# Search among crystals that contain sodium for a target formation energy

This section searches 12 crystals that contain sodium for a formation energy of -0.66 eV/atom ± 0.10 eV/atom. Calculations use PBE in VASP 6.6.1, one candidate at a time.

The volume per atom of each candidate is known from earlier calculations:

```
candidate          volume per atom (Å³)
NaZr2CoF11 (C2/m)                 14.69
NaSbO3 (R-3)                      13.61
NaYZnN2 (I4mm)                    15.50
NaSc2AgO4 (C2/m)                  12.58
Na4NbSbAs4 (I222)                 29.04
NaCr4Bi12 (Immm)                  29.37
Na2La2SeO3 (Imm2)                 22.07
NaSbO2 (C2/c)                     16.17
Na4VSbAs4 (I222)                  27.68
Na2NbBiO6 (R3)                    13.09
NaEuZn2 (P4/mmm)                  24.97
NaSbSeS (R3m)                     24.83
```

The choice of the next candidate follows a trend seen in earlier results for crystals that contain sodium: a larger volume per atom mostly comes with a higher formation energy.

1. For NaSc2AgO4, the first candidate, the calculation gives -2.50 eV/atom.
2. The result falls short of the target. The next choice, NaSbSeS, has a larger volume per atom of 24.83 Å³ and gives -0.64 eV/atom.

Search complete: this crystal meets -0.66 eV/atom.